**The elastic constant C11 of crystals that contain boron and a search for a set value**

Among 9 crystals that contain boron, we search for an elastic constant C11 of 425.5 GPa, with a tolerance of 10.0 GPa. The elastic constant C11 is calculated for one candidate after another, with PET-OMat-S in UPET 0.3.1. We already have the mean nearest-neighbour distance for each candidate from earlier calculations. Here they are.

| candidate | mean nearest-neighbour distance (Å) |
|---|---|
| Ti4BS2N (P-3m1) | 2.265 |
| LiHgB2C2 (P-3m1) | 1.922 |
| AlInB4N6 (P3m1) | 1.633 |
| Ir5B4 (P6_3/mmc) | 2.152 |
| FeCo2SnB (P4/mmm) | 2.094 |
| ScBN2 (R-3m) | 1.980 |
| ZrTi3B8 (P6/mmm) | 1.968 |
| Al3BSbP3 (P3m1) | 2.319 |
| Li2BSb (Heusler) | 2.692 |

Among crystals that contain boron, a larger mean nearest-neighbour distance mostly goes with a lower elastic constant C11. This is known from earlier results. It guided my choice. Our first candidate is Li2BSb, with a calculated elastic constant C11 of 36.6 GPa. The value is too low, so the next crystal needs a smaller mean nearest-neighbour distance. We try FeCo2SnB (2.094 Å) and get 366.1 GPa. From the last two results, a straight line suggests a mean nearest-neighbour distance near 1.986 Å. We take ScBN2, whose mean nearest-neighbour distance is 1.980 Å. The result is 241.8 GPa. ScBN2 did not behave as expected. Its result is further from the target. This shows that mean nearest-neighbour distance is not the only factor. We keep searching. Since the result is too low, we look for a smaller mean nearest-neighbour distance. AlInB4N6 has 1.633 Å. Its result is 425.7 GPa. With 425.7 GPa, AlInB4N6 meets the target. The search took four runs in total.